**Searching crystals that contain zinc for a wanted band gap**

Among 12 crystals that contain zinc, which one reaches a band gap of 1.73 eV, to within 0.05 eV? Candidates are calculated one by one with PBEsol+D3(BJ)+SOC in GPAW. Before these calculations, all structures were relaxed with PBEsol.

Here is the mean atomic mass of each candidate, known beforehand.

```
candidate	mean atomic mass (u)
ZnIn2Se4 (I-4)	87
CdZnS2 (P-4m2)	60
ZnSiSb2 (P3m1)	84
MgZnSeS (R3m)	50
Mg2Zn2Se3S (P3m1)	56
ZnIn2S4 (I-4)	60
ZnTe (wurtzite)	96
Zn4SeS3 (P3m1)	55
Zn2SeS (P3m1)	60
ZnCdSe2 (P3m1)	84
ZnIn2Te4 (I-4)	115
ZnSiN2 (P3m1)	30
```

For crystals that contain zinc, earlier results suggest that a higher mean atomic mass mostly goes with a smaller band gap, and the choice of candidates follows this.

Starting with Mg2Zn2Se3S, the band gap is 1.66 eV. Since the value is too low, a lower mean atomic mass is needed. Zn4SeS3 has 55 u and gives 1.43 eV. The result for Zn4SeS3 moved away from the target, against the rule of thumb, so mean atomic mass is not all that matters. The search continues. Since the value is too low, a lower mean atomic mass is needed. MgZnSeS has 50 u and gives 1.75 eV. The search is complete after three runs, since this crystal is the one that was looked for.